# The maximum zone-centre phonon frequency without LO shift of crystals that contain silicon: a screening study

Which of 13 crystals that contain silicon has a maximum zone-centre phonon frequency without LO shift of 952.58 cm⁻¹, within 20.00 cm⁻¹? The maximum zone-centre phonon frequency without LO shift is calculated with LDA in GPAW, one candidate at a time.

The volume per atom of each candidate is known from earlier calculations and is listed below.

| candidate | volume per atom (Å³) |
|---|---|
| Mg2Si (antifluorite) | 20.443 |
| SiO2 (rutile) | 7.769 |
| SiGe (P3m1) | 20.941 |
| Si3Ge5 (P3m1) | 21.227 |
| SiSe2 (I-42d) | 24.334 |
| WSi (CsCl type) | 13.690 |
| SiGe2Sn (P-4m2) | 24.026 |
| TaSiC2 (P3m1) | 11.938 |
| Si2GeSn (Pmm2) | 23.363 |
| TiSi4C5 (R3m) | 10.654 |
| NbSi (Cmmm) | 15.140 |
| GeSiC2 (P-4m2) | 10.950 |
| NbSiC2 (P6_3mc) | 11.866 |

Among crystals that contain silicon, those with a larger volume per atom have mostly had a lower maximum zone-centre phonon frequency without LO shift in earlier results, and the search uses this as a guide.

1. The search starts with Mg2Si, which gives 288.15 cm⁻¹.
2. The value lies below the target, so SiO2, whose volume per atom is smaller at 7.769 Å³, is calculated next. It gives 945.99 cm⁻¹.

This lies inside the tolerance, which identifies this crystal as the one sought.